## How to search crystals that contain silicon for a target minimum direct gap

The task is to pick, from 9 crystals that contain silicon, a crystal whose minimum direct gap is 1.4 eV, give or take 0.2 eV. Each candidate is calculated in turn with r2SCAN, using GPAW. The table below lists the mean nearest-neighbour distance of each candidate, known from earlier calculations.

| candidate | structure | mean nearest-neighbour distance (Å) |
|---|---|---|
| Si3Ge | P2/m | 2.37 |
| SiGe2 | C2/m | 2.39 |
| SiGeSn2Se4S4 | C2 | 2.27 |
| Si3Ge5 | P3m1 | 2.41 |
| BeSiAs2 | I-42d | 2.29 |
| Si3GeO8 | Pmmm | 1.79 |
| SiC | zinc blende | 1.89 |
| Si2GeSn | Pmm2 | 2.46 |
| TiSi2GeO8 | Immm | 1.82 |

Among crystals that contain silicon, a larger mean nearest-neighbour distance mostly goes together with a smaller minimum direct gap, as earlier results show. This gives us a useful hint for choosing the next candidate. First we take Si3GeO8, for which the minimum direct gap is 4.8 eV. Since the value exceeds the target, the next candidate should have a larger mean nearest-neighbour distance. The calculation for BeSiAs2, whose mean nearest-neighbour distance is 2.29 Å, gives 1.3 eV. This matches the target of 1.4 eV, so this crystal is the one we were looking for. The search took two runs.